Finding the pressure that gives In2Ag (I4/mmm) a chosen volume per atom

I want to find the pressure at which In2Ag (I4/mmm) has a volume per atom of 23.21 Å³, within 0.05 Å³. For this I use PBE in VASP. Keep in mind that the only settings I am able to compute are 0, 0.5, 1, 1.5 and 2 GPa.

My first calculation is at 0 GPa. It gives 23.44 Å³. I have a value that is too high. Because pressure lowers the volume per atom, the next setting to try is 1 GPa, and it yields 22.94 Å³. If the value changed linearly, the target would be reached at about 0.46 GPa. The closest available setting is 0.5 GPa. It gives 23.18 Å³. The result lies within the tolerance of the target, so I am done after three runs.